## Target Young's modulus within a group of crystals of four elements

Among 16 crystals of four elements, which one has a Young's modulus of 100 GPa, within 10 GPa? PET-OMat-S calculations in UPET 0.3.1 are run for one candidate at a time.

From earlier calculations, the candidates have the following values of volume per atom.

| candidate | volume per atom (Å³) |
|---|---|
| Ta2WMo3C6 (Cm) | 10.77 |
| Ge2SnTe2Se (P3m1) | 28.52 |
| Ge6Te3Se2S (C2/m) | 24.47 |
| Cu2SiSnP4 (I-4) | 19.74 |
| AlGaInP3 (Pmm2) | 22.60 |
| SrAlGaSe4 (P4/nbm) | 27.78 |
| ZrHf3Ti4Si8 (Pm) | 16.18 |
| Ti2CrC2N (I4mm) | 9.56 |
| Hf2TiNbO8 (C2/m) | 12.13 |
| Ga5InAs2P4 (Cm) | 22.67 |
| LiTiC2O6 (R32) | 10.25 |
| Cs4CuRhC4 (P-3m1) | 29.29 |
| Li4LaNbN4 (P2/m) | 11.50 |
| NiPd3PtSi5 (P4mm) | 13.77 |
| Cu2B2SeS3 (C2) | 14.89 |
| Ga2In3As3P2 (Imm2) | 25.91 |

For crystals of four elements, earlier results indicate that the Young's modulus is mostly lower where the volume per atom is larger. The search uses this to decide which candidate to try. First candidate: Ge2SnTe2Se, with 43 GPa. Too low, so the search moves to a smaller volume per atom. Ge6Te3Se2S has 24.47 Å³ and gives 79 GPa. The last two results, joined by a straight line, point to a volume per atom of about 22.11 Å³. AlGaInP3, at 22.60 Å³, is the closest left. It gives 103 GPa. This crystal meets the target. Done.